Matching a wanted maximum zone-centre phonon frequency without LO shift within crystals that contain cadmium

Which of 11 crystals that contain cadmium has a maximum zone-centre phonon frequency without LO shift of 266 cm⁻¹, within 10 cm⁻¹? We calculate the maximum zone-centre phonon frequency without LO shift for one candidate at a time with PET-OMat-S in UPET 0.3.1. For each candidate, earlier calculations supply the volume per atom, shown in the table that follows.

```
candidate    structure  volume per atom (Å³)
CaZnCd2F8         Immm                15.208
Li2CdCo6Si3       Cmmm                11.727
ZnCdSeS            R3m                24.850
ZnCdSe2         P6_3mc                26.708
Cd6TeSe4S         P3m1                30.260
Cd3HgTe2Se2       P3m1                33.185
Cd3TeSeS          Imm2                30.599
CdCu2PbTeS3         Cm                24.671
MnCd3S4           Amm2                25.036
ZnCd3Te2Se2         Cm                31.224
ZnCdF4          I4_1/a                13.188
```

Earlier results for crystals that contain cadmium show that those with a larger volume per atom mostly have a lower maximum zone-centre phonon frequency without LO shift. This guides the choice of the next candidate.

For the first candidate, Cd6TeSe4S, the calculation yields a maximum zone-centre phonon frequency without LO shift of 255 cm⁻¹. The result lies below the target. We move to a smaller volume per atom and take ZnCdSe2 (26.708 Å³), which yields 221 cm⁻¹. The result for ZnCdSe2 moves away from the target, against the rule of thumb, so the volume per atom does not decide the outcome alone. The search continues. Since the value is too low, the next choice is ZnCdSeS, with a smaller volume per atom of 24.850 Å³. The calculation returns 261 cm⁻¹. This crystal is the one the search looks for, so the search ends here.